We look for a crystal among 10 crystals of space group P4_2/mnm whose minimum direct gap is 1.827 eV, within 0.100 eV. The minimum direct gap is calculated with PBEsol, using FLEUR, for one candidate after the other. For the structure relaxation, r2SCAN was used, which is not the method behind the values shown here.

Here are the candidates with their mean atomic mass, which is known in advance.

| candidate | mean atomic mass (u) |
|---|---|
| Ta2ZnO6 | 58.14 |
| AlAs | 50.95 |
| AlN | 20.49 |
| ZrO2 | 41.07 |
| AlSb | 74.37 |
| AlP | 28.98 |
| GaN | 41.87 |
| ZnO | 40.69 |
| InP | 72.90 |
| Ga3Fe | 66.25 |

We can narrow the search with a trend seen in earlier results for crystals of space group P4_2/mnm: those with a higher mean atomic mass mostly have a smaller minimum direct gap.

We begin with InP. Its minimum direct gap comes out as 0.636 eV.

Too low. The next choice is AlAs, with a lower mean atomic mass of 50.95 u, and it yields 1.535 eV.

Drawing a straight line through the previous two points, the target should be near a mean atomic mass of 43.82 u. The nearest remaining candidate is GaN, at 41.87 u, which gives 1.871 eV.

With a result this close to 1.827 eV, this crystal is the answer, found after three runs.